Finding a crystal with a given formation energy among crystals that contain zirconium

Which of 16 crystals that contain zirconium has a formation energy of -1.239 eV/atom, to within 0.100 eV/atom? Calculations with MACE-MPA-0 in MACE, one candidate at a time, answer this. Earlier calculations provide the mean nearest-neighbour distance for every candidate, shown here.

| candidate | structure | mean nearest-neighbour distance (Å) |
|---|---|---|
| Zr3N2O3 | Cmc2_1 | 2.098 |
| CaZrO3 | Cm | 2.115 |
| Zr3HfO8 | R-3m | 2.213 |
| Zr2HfTi2O10 | R-3m | 2.124 |
| ZrNbVN3 | I4mm | 2.106 |
| BaSrZrTiO6 | I-4 | 2.163 |
| ScZrAg6 | P-6m2 | 2.961 |
| ZrVCo2Si2 | Pmn2_1 | 2.395 |
| ZrHf4C2N3 | Imm2 | 2.258 |
| ZrTi3Al3Ga | Pm | 2.810 |
| ZrSn3O8 | P3m1 | 1.949 |
| Zr2Pb3O7 | I4/mmm | 2.220 |
| BaZr2PbO6 | Pm | 2.192 |
| ZrSe | NiAs type | 2.754 |
| ZrHfTaN3 | P-3m1 | 2.240 |
| Sr2ZrSnO6 | Pmm2 | 2.201 |

The choice is guided by earlier results for crystals that contain zirconium, in which candidates with a larger mean nearest-neighbour distance mostly have a higher formation energy.

Starting with Zr2HfTi2O10, the result is -3.273 eV/atom.

Too low, then, so we look for a larger mean nearest-neighbour distance and pick ZrSe (2.754 Å). The result is -1.281 eV/atom.

The result meets the target of -1.239 eV/atom, so this is the crystal we wanted.